## Search over biaxial strain in the (001) plane for a wanted mean nearest-neighbour distance of MnFeNi2P2 (Pmn2_1)

The aim was to find the biaxial strain in the (001) plane at which the mean nearest-neighbour distance of MnFeNi2P2 (Pmn2_1) reached 2.215 Å, within 0.001 Å. Calculations with PET-OMat-S in UPET were used to answer this. Calculations could be carried out only at -1, 0, +1 and +2 %.

At 0 %, the first run gave 2.221 Å.

The result was too high. With only one point, the direction was unknown, so +1 % was tried next, and it gave 2.215 Å.

This value was accepted as within the tolerance, which ended the search.